Finding the right pressure for a chosen band gap in ZnGeO2 (C2/m)

The goal is a band gap of 0.989 eV for ZnGeO2 (C2/m), give or take 0.010 eV. The question is what pressure gets there. We use optB88-vdW calculations in CP2K to find out. Runs were possible at a fixed set of settings only. These were 0, 1.5, 3, 4.5 and 6 GPa.

At 0 GPa, the calculation gives 0.831 eV. A value that is too low at an end of the range leaves just one direction to go. So the search moves to 1.5 GPa. This run gives 0.902 eV.

Draw a straight line through the last two points. It reaches the target near 3.3 GPa. At 3 GPa, the nearest option, the result is 0.967 eV. Right direction, too small a step. At 4.5 GPa, further on, the result is 1.024 eV. No setting hits the target. 3 GPa and 4.5 GPa sit next to each other, and their results bracket 0.989 eV. Both miss by more than the tolerance allows. 3 GPa comes closest, at 0.967 eV. Drawing a straight line between them puts the target near 3.6 GPa.